### Search for the pressure that gives FeCu3Si4 (R3) a target volume per atom

The question is at which pressure the volume per atom of FeCu3Si4 (R3) reaches 11.500 Å³, within 0.030 Å³. Calculations with PET-MAD-S 1.6 in UPET answer it. No runs can be made at settings other than 0, 2.5, 5 and 7.5 GPa.

Run 1: 0 GPa. Result: 12.032 Å³. Status: the value is too high. Known relation: pressure lowers the volume per atom. Next setting: 5 GPa. Result: 11.678 Å³.

A straight line through the last two runs reaches the target at about 7.5 GPa. The nearest available setting is 7.5 GPa. It gives 11.519 Å³. This matches the target of 11.500 Å³ closely enough. The search ends.